The question was which of 9 crystals of space group Pnma has a formation energy of -2.20 eV/atom, within 0.10 eV/atom. I calculated the formation energy one candidate at a time with LDA in CP2K 2026.2.

Here are the known values of the mean atomic mass for all the candidates.

```
candidate  mean atomic mass (u)
ZrSi                       59.7
NiSn                       88.7
InPO4                      35.0
Sb2S3                      67.9
MgTiO3                     24.0
BiF3                       66.5
ScSbSe3                    80.7
InSe                       96.9
Sb2Te3                    125.3
```

Among crystals of space group Pnma, a higher mean atomic mass has mostly gone with a higher formation energy in earlier results. That steered which candidate I picked next.

Starting with ScSbSe3, I got a formation energy of -0.96 eV/atom. That is too high, so the next candidate needed a lower mean atomic mass: InPO4, with 35.0 u. It gave -2.25 eV/atom. That matches the target of -2.20 eV/atom, so the search among the crystals ended here after two runs.